We ask at which biaxial strain in the (001) plane the minimum direct gap of Ge2SiN4 (I-42d) reaches 2.628 eV, within 0.010 eV. We answer this with WC calculations in SIESTA 5.4.2. Calculations are available only at -1.5, -1, -0.5 and 0 %.

At 0 %, the first calculation yields 2.484 eV. The first run used a setting at one end of the range and gave a value that is too low. Only settings on one side remain. The next run therefore uses -0.5 %, which gives 2.562 eV.

The last two runs define a straight line. This line meets the target at about -0.92 %. We use -1 %, the nearest available setting, and obtain 2.635 eV. This agrees with the target within the tolerance, and the search ends.

The full sequence of runs is summarized below.

```
strain (%)  minimum direct gap (eV)
0                             2.484
-0.5                          2.562
-1                            2.635
```